### Progress report: biaxial strain in the (001) plane and the volume per atom of MoP2 (C2/m)

The aim of this search is the biaxial strain in the (001) plane that brings the volume per atom of MoP2 (C2/m) to 14.6 Å³ within 0.1 Å³. All runs use PBE in SIESTA 5.4.2. For this question I am limited to the settings -1.5, 0, +1.5 and +3 %, and I cannot place runs between them.

At +1.5 % I get 15.2 Å³. The value so far was too high. Since stretching a crystal usually gives it more volume, I moved to 0 %, on the side this points to, and obtained 14.9 Å³. The linear estimate from the last two runs is about -1.5 %. At -1.5 %, the nearest setting I can use, the result is 14.6 Å³. This is within the tolerance, so I stopped the search after three runs.